Density of Ca6SiSnO2 (P4/mmm) as a function of biaxial strain in the (110) plane

Target: a density of 3.36 g/cm³ ± 0.01 g/cm³ for Ca6SiSnO2 (P4/mmm). Parameter varied: biaxial strain in the (110) plane. Method: PBEsol, VASP 6.6.1. Only the settings -2.4, -1.2, 0, +1.2 and +2.4 % are available for the calculations.

Starting at 0 %, the calculation yields 3.31 g/cm³. At this stage the result is too low, and stretching a crystal usually lowers its density. Setting −1.2 % is therefore run next. It gives 3.37 g/cm³.

That lies within the tolerance, and no further runs are needed. Interpolated between neighbouring runs, exactly 3.36 g/cm³ falls at about −1.00 %.